**A search of crystals that contain tellurium for a specified maximum zone-centre phonon frequency without LO shift**

Which of 12 crystals that contain tellurium has a maximum zone-centre phonon frequency without LO shift of 297.85 cm⁻¹, within 10.00 cm⁻¹? We calculated the maximum zone-centre phonon frequency without LO shift with r2SCAN in VASP, one candidate at a time.

The following table gives the volume per atom of the candidates, taken from earlier calculations.

| candidate | structure | volume per atom (Å³) |
|---|---|---|
| Cd3HgTeSe3 | P3m1 | 30.6 |
| BeCd3TeSe3 | P3m1 | 27.3 |
| Hg4TeS3 | P-4m2 | 28.4 |
| SrTe | rock salt | 37.8 |
| AgInTe2 | P3m1 | 34.4 |
| MgHg2Te2Se | P3m1 | 32.8 |
| AgAuTe4 | P2/c | 29.4 |
| EuTe | rock salt | 34.9 |
| MgHgTe2 | I-42d | 34.6 |
| La2TeO2 | I4/mmm | 22.4 |
| InTe | rock salt | 30.2 |
| Cu2HgSiTe4 | I-42m | 28.0 |

For crystals that contain tellurium, earlier results indicate that the maximum zone-centre phonon frequency without LO shift is mostly lower where the volume per atom is larger. The search made use of this relation.

The first candidate, BeCd3TeSe3, gives a maximum zone-centre phonon frequency without LO shift of 498.13 cm⁻¹. With the value above the target, the search moved to AgInTe2, a crystal with a larger volume per atom (34.4 Å³), which gives 184.92 cm⁻¹. Fitting a straight line to the last two points, the target corresponds to a volume per atom near 31.8 Å³. MgHg2Te2Se, at 32.8 Å³, is the nearest candidate left and yields 291.09 cm⁻¹. With the tolerance met, this crystal is identified as the one sought.